# Selecting among films with (110) faces that contain tungsten by surface energy

Among 12 films with (110) faces that contain tungsten, one with a surface energy of 3.54 J/m² is wanted, to within 0.09 J/m². The surface energy is obtained for each candidate in turn with PET-MAD-S 1.6, using UPET 0.3.1.

For each candidate, the mean nearest-neighbour distance is already known from previous calculations and is tabulated below.

```
candidate,crystal structure,film,mean nearest-neighbour distance (Å)
WMoSi3Ge(110),P4mm,4.6 Å,2.516
NbWC2(110),P4/mmm,6.6 Å,2.136
WP2(110),C2/m,8.7 Å,2.360
W2Mo(110),Cmme,3.8 Å,2.462
WSiGe(110),I4mm,9.2 Å,2.571
TaNbWC3(110),I4mm,8.8 Å,2.116
W(110),bcc,9.0 Å,2.674
W6C5(110),C2/m,8.7 Å,2.033
W6Mo(110),C2/m,8.7 Å,2.618
WMo4(110),I4/m,9.9 Å,2.632
WMo6(110),C2/m,8.7 Å,2.557
TiTa2W2C5(110),I4/mmm,4.4 Å,2.159
```

Previous work on films with (110) faces that contain tungsten shows that a larger mean nearest-neighbour distance usually goes with a higher surface energy. Within films with (110) faces that contain tungsten, this serves as a guide when choosing which candidate to calculate.

First, TiTa2W2C5(110) is calculated, giving a surface energy of 1.45 J/m².

This is too low, so the next candidate has a larger mean nearest-neighbour distance: WMo4(110), with 2.632 Å. It gives 3.25 J/m².

The value is too low. A crystal with a larger mean nearest-neighbour distance is taken next, W(110) (2.674 Å), and gives 3.53 J/m².

This is the crystal sought, as its value is close enough to 3.54 J/m².